## Searching crystals that contain lead for a target elastic constant C13

We want to find, among 14 crystals that contain lead, one with an elastic constant C13 of 60.66 GPa, give or take 4.00 GPa. Candidates are calculated one after another with MACE-MPA-0 in MACE. The table below lists the formation energy for each candidate, taken from earlier calculations.

| candidate | formation energy (eV/atom) |
|---|---|
| SnPb3C4 (P3m1) | 1.2536 |
| MnCu2PbS4 (I-42m) | -0.3629 |
| LiInPb2O6 (P-31m) | -1.2574 |
| HfSi3PbO9 (P-6c2) | -2.9196 |
| Ba3Hf2PbO9 (P4/mmm) | -2.9581 |
| KPbAs (P6_3/mmc) | -0.1873 |
| Be3PbO4 (P-62c) | -2.3693 |
| Zn2GePbO6 (R3) | -1.4080 |
| NbGaPb2O6 (P4/mmm) | -1.9526 |
| Ca2MgGe2Pb (P-4m2) | -0.2515 |
| HfCuPbO4 (I4mm) | -1.9947 |
| Zr4ZnPbC2 (P-6m2) | -0.6394 |
| Ba2GePbO6 (P4/mmm) | -2.0085 |
| SnPb4Se2S3 (I4/mmm) | -0.5193 |

Earlier results for crystals that contain lead show that those with a higher formation energy mostly have a lower elastic constant C13, which guides the choice.

1. The first candidate is LiInPb2O6, and its elastic constant C13 comes out as 65.31 GPa.
2. The result is too high. Choosing a higher formation energy, we take Zr4ZnPbC2, whose formation energy is -0.6394 eV/atom, and get 58.41 GPa.

This is the crystal we were looking for, so the search ends here.